For KLaSn2O6 (P4/mmm), the strain along [001] under uniaxial stress is sought at which the minimum direct gap equals 2.12 eV within a tolerance of 0.02 eV. The calculations use PBE+D3(BJ) in VASP 6.6.1. The geometries on which these values rest were obtained by relaxation with PBEsol. At settings other than -2, -1, 0, +1 and +2 %, no runs could be done.

The search begins at 0 %, where the result is 2.05 eV. Being too low, the result calls for a change of setting whose direction is not yet known. The run at +1 % gives 1.96 eV. A linear estimate from the last two results places the target near -0.8 %. The run is made at -1 %, the closest available setting, and yields 2.13 eV. Since this value satisfies the tolerance, the search terminates after three runs.